# Selecting from crystals that contain aluminium by band gap

Runs with r2SCAN in VASP are used to find a crystal with a band gap of 2.070 eV, within 0.200 eV. There are 10 crystals that contain aluminium to choose from, and they are calculated one at a time. For every candidate, the mean atomic mass is already known. It is given in the table below.

| candidate | structure | mean atomic mass (u) |
|---|---|---|
| Al3GaB2N6 | P3m1 | 21.36 |
| AlIn2Sb3 | I-4m2 | 103.65 |
| Li2AlPTe | P4/mmm | 39.89 |
| LaAlO3 | Imma | 42.78 |
| AlPSe4 | I-4 | 62.31 |
| Sc2AlInN4 | C2/m | 35.97 |
| AlRu7 | P-6m2 | 91.81 |
| AlO | I4/mmm | 21.49 |
| AlW | WC type | 105.41 |
| Li2AlGaO4 | C2/m | 21.82 |

For crystals that contain aluminium, earlier results link mean atomic mass and band gap. A higher value of one mostly comes with a lower value of the other. The choice of candidates follows this. A first calculation for AlRu7 yields a band gap of 0.000 eV. The result is too low. So the search turns to a lower mean atomic mass. The choice is AlPSe4, at 62.31 u. Its result is 1.693 eV. This is below the target. The next crystal is Li2AlPTe, whose mean atomic mass of 39.89 u is lower. It gives 0.000 eV. For Li2AlPTe, the value went the wrong way. The mean atomic mass alone does not decide the outcome. The search continues. Since the value is too low, the next candidate should have a lower mean atomic mass. Al3GaB2N6, with 21.36 u, gives 4.056 eV. A linear estimate from the last two results gives a mean atomic mass of about 30.43 u. The closest remaining candidate is Sc2AlInN4, with 35.97 u. Its result is 1.997 eV. This value is close enough to the target. No further crystal is checked.